This search looked for the biaxial strain in the (001) plane that gave Cs2AlGaS4 (C2) a minimum direct gap of 4.26 eV, within 0.01 eV. The minimum direct gap was calculated with HSE06@PBE, using GPAW 26.7.0. For the geometry, structures that had previously been relaxed with r2SCAN were used. Calculations could be done only for the settings -2.4, -1.2, 0, +1.2 and +2.4 %, and no values between or beyond these were available.

A first run was made at 0 %. It gave 4.31 eV. The value was above the target. Since one run could not show the direction, a second run was made at +2.4 %, which gave 4.21 eV. A linear estimate based on the last two runs gave about +1.2 %. The run at the nearest available setting, +1.2 %, gave 4.26 eV. This result was close enough to the target of 4.26 eV, and the search was stopped after three runs.

The following table summarises the runs described above in the order in which they were performed.

| strain (%) | minimum direct gap (eV) |
|---|---|
| 0 | 4.31 |
| 2.4 | 4.21 |
| 1.2 | 4.26 |